I wanted to know at which biaxial strain in the (001) plane the in-plane stress of LaP (rock salt) reaches −4.609 GPa, within 0.700 GPa. I answered this with calculations using PBE in Quantum ESPRESSO. I can only run the calculation at the following settings: -3, -1.5, +1.5 and +3 %.

The first run, at +3 %, gives 4.463 GPa. The current value is too high. From physics, more stretching needs more tensile stress. The next setting is therefore +1.5 %, and there the value is 2.455 GPa.

The linear estimate from the last two runs is about −3.8 %. I used −3 %, the nearest setting available, and it gives −6.526 GPa. A straight line through the last two runs reaches the target at about −2.0 %. The nearest setting available is −1.5 %, which gives −2.971 GPa. The search ends here without a match. −3 % and −1.5 % are neighbours among the available settings, and −4.609 GPa lies between their results. Neither result is within the tolerance. Of the two, −1.5 % comes closest with −2.971 GPa. A linear interpolation places the target at about −2.2 %.

The table below records every run, in the order in which I performed them.

```
strain (%),in-plane stress (GPa)
3,4.463
1.5,2.455
-3,-6.526
-1.5,-2.971
```